From 11 crystals that contain indium, a crystal is to be identified whose volume per atom is 12.488 Å³, within 0.600 Å³. The volume per atom is obtained one candidate at a time from WC calculations in GPAW.

The table below lists the mean atomic mass of each candidate, which is already known.

```
candidate	mean atomic mass (u)
GaInO3 (P6_3/mmc)	46.5
AlIn3As4 (P-43m)	83.9
ScGa2InO6 (R3)	39.5
ScAl2InO6 (R3)	31.0
In2CuAgS4 (I-4)	66.2
InNiSn (half-Heusler)	97.4
AgInTe2 (P3m1)	119.5
Ga4InAs5 (I-4)	76.8
TiInAu (half-Heusler)	119.9
HfInAu (half-Heusler)	163.4
LiInAg2 (Heusler)	84.4
```

Earlier results for crystals that contain indium show that those with a higher mean atomic mass mostly have a larger volume per atom. This guides the choice of candidates.

The first crystal calculated is In2CuAgS4, with a result of 22.302 Å³.

Since the value is too high, a candidate with a lower mean atomic mass is chosen, namely ScGa2InO6 (39.5 u). The calculation gives 11.011 Å³.

The last two results suggest, by a linear estimate, a mean atomic mass of about 43.0 u. GaInO3 is closest among those left, at 46.5 u. It yields 11.751 Å³.

The search therefore ends without a match. On the evidence of the results so far and the rule that guided the search, the wanted crystal should have a mean atomic mass between 46.5 u and 66.2 u, yet none of the untried candidates falls within that interval. The closest value obtained was that of GaInO3, at 11.751 Å³.